## Selecting a crystal by volume per atom from crystals of space group Pn-3m

We search 9 crystals of space group Pn-3m for a volume per atom of 46.96 Å³, within 1.00 Å³, running PBE in VASP 6.6.1 on a single candidate at each step. The mean atomic mass of each candidate is already known and appears in the table below.

| candidate | mean atomic mass (u) |
|---|---|
| HfSi2B2 | 51 |
| Ti2O | 37 |
| Cd2S | 86 |
| Ba2O | 97 |
| SbBr2 | 94 |
| BeTl2 | 139 |
| Pb2Se | 164 |
| B3P2 | 19 |
| Li3O2 | 11 |

The choice follows a trend in earlier results for crystals of space group Pn-3m: where the mean atomic mass is higher, the volume per atom is mostly larger as well.

The first candidate is Cd2S, with a volume per atom of 35.06 Å³.

The result lies below the target. We move to a higher mean atomic mass and take BeTl2 (139 u), which yields 28.35 Å³.

The value for BeTl2 departs from the target instead of approaching it, so the mean atomic mass alone does not guide the search reliably. Further candidates follow. To bring the result up toward the target, we choose a higher mean atomic mass: Pb2Se with 164 u, giving 46.78 Å³.

That identifies the crystal in question, which ends the search after three runs.